A wanted elastic constant C11 among crystals of two elements

The search is among 13 crystals of two elements. The target is an elastic constant C11 of 106.89 GPa, within 10.00 GPa. Calculations are made singly, with MACE-MPA-0 in MACE 0.3.16.

Values of volume per atom from earlier calculations are available for all candidates. They are shown here.

| candidate | volume per atom (Å³) |
|---|---|
| AlN (wurtzite) | 10.68 |
| Al3Ni (Cu3Au type) | 13.78 |
| AuSb2 (fluorite) | 26.72 |
| NdB6 (Pm-3m) | 10.27 |
| GeB4 (R-3m) | 9.57 |
| PtPb (NiAs type) | 23.04 |
| TiRh3 (Cu3Au type) | 14.41 |
| Zr3Al (Cu3Au type) | 20.99 |
| Al3Co (P4/mmm) | 14.02 |
| MnPd3 (Cu3Au type) | 15.40 |
| TaFe2 (cubic Laves) | 13.22 |
| ZnSe (zinc blende) | 23.74 |
| InN (rock salt) | 12.93 |

Earlier results are available for crystals of two elements. They show that those with a larger volume per atom mostly have a lower elastic constant C11, and the candidates are chosen accordingly.

1. The search begins with Al3Ni. It gives 181.26 GPa.
2. Too high a value is found. Next comes MnPd3, whose volume per atom is larger, at 15.40 Å³. The result is 183.67 GPa.
3. The rule of thumb fails for MnPd3. Its result lies further from the target. The volume per atom alone is not enough. The search proceeds. Since the result is above the target, I picked Zr3Al, with a larger volume per atom of 20.99 Å³. Its result is 144.62 GPa.
4. The target is placed at a volume per atom of about 26.39 Å³ by a straight line. The nearest candidate left is AuSb2, with 26.72 Å³. It gives 83.80 GPa.
5. A linear estimate points to a volume per atom of about 24.54 Å³. Among the remaining crystals, ZnSe is closest (23.74 Å³). For it, 78.51 GPa is found.
6. Against the rule of thumb, ZnSe led away from the target. Clearly, the volume per atom does not decide everything. Further candidates are tried. With the last result too low, PtPb follows (volume per atom 23.04 Å³, which is smaller), and it gives 100.07 GPa.

This crystal meets the requirement. The search is finished after six runs.